This section records a search for the number of layers at which the band gap of MoS2 (P6_3/mmc) equals 1.328 eV to within 0.050 eV. All runs used r2SCAN in VASP. Before the calculations, the crystal structures had been relaxed with PBE+D3(BJ). Only the settings 1, 2, 3 and 5 layers are open to calculation here.

I started at 1 layer, which gives 1.902 eV. At the extreme setting used first, the result was too high. I therefore turned to the remaining side and ran 2 layers, which gives 1.340 eV. That is close enough to 1.328 eV. The search ends at 2 layers, with 1.340 eV.